The target is a maximum gap near the Fermi level of 1.9 eV, with a tolerance of 0.1 eV, among 10 lead-doped crystals. Each candidate is calculated in turn with r2SCAN+rVV10 in the unnamed plane-wave code.

From earlier calculations, the candidates have the following values of the distance to the site's neighbours.

| candidate | crystal structure | defect | mean distance to neighbours (Å) |
|---|---|---|---|
| Ga2Te5 | I4/m | Pb-doped, cell of 56 atoms | 2.9802 |
| SiSn6O8 | F-43m | Pb-doped, cell of 30 atoms | 2.2255 |
| Ga2Ag2TeSe3 | Fmm2 | Pb-doped, cell of 32 atoms | 2.9724 |
| Cu2ZnSnS4 | I-4 | Pb-doped, cell of 32 atoms | 2.7441 |
| Sr2NbAlO6 | Fm-3m | Pb-doped, cell of 40 atoms | 2.1692 |
| ZrPtSn | half-Heusler | Pb-doped, cell of 48 atoms | 2.8041 |
| GaTlSeS | P-6m2 | Pb-doped, cell of 32 atoms | 2.9517 |
| BaSrTi2O6 | P4mm | Pb-doped, cell of 40 atoms | 2.7925 |
| InS | Pnnm | Pb-doped, cell of 32 atoms | 2.7944 |
| AlAgS2 | P3m1 | Pb-doped, cell of 36 atoms | 2.7146 |

Guided by earlier results for lead-doped crystals, the search assumes that a larger distance to the site's neighbours mostly means a smaller maximum gap near the Fermi level.

1. First in line is Pb-doped Ga2Te5, with a maximum gap near the Fermi level of 0.5 eV.
2. Since the value is below the target, a candidate with a smaller distance to the site's neighbours is chosen: Pb-doped SiSn6O8, at 2.2255 Å. Its result is 1.5 eV.
3. With the result too low, Pb-doped Sr2NbAlO6 follows, having a smaller distance to the site's neighbours of 2.1692 Å. It gives 2.1 eV.

Search result: no match. Based on the results so far and the rule that guided the search, the wanted crystal should have a distance to the site's neighbours between 2.1692 Å and 2.2255 Å, but none of the untried candidates falls in that range. The closest value came from Pb-doped Sr2NbAlO6, at 2.1 eV.